**Target volume per atom of GaInBiSb (R3m) by varying the biaxial strain in the (10-10) plane**

Using VASP and PBEsol, we sought the biaxial strain in the (10-10) plane at which the volume per atom of GaInBiSb (R3m) comes to 33.137 Å³, with a tolerance of 0.080 Å³. We can run at -1.5, 0, +1.5 and +3 % and at no other setting.

Starting at −1.5 %, we obtain 32.609 Å³. The value so far is too low. Since stretching a crystal usually gives it more volume, the next setting is 0 %, which gives 33.159 Å³. The target, 33.137 Å³, is met within tolerance, and the search ends. Between the runs, an interpolation puts exactly 33.137 Å³ near −0.06 %.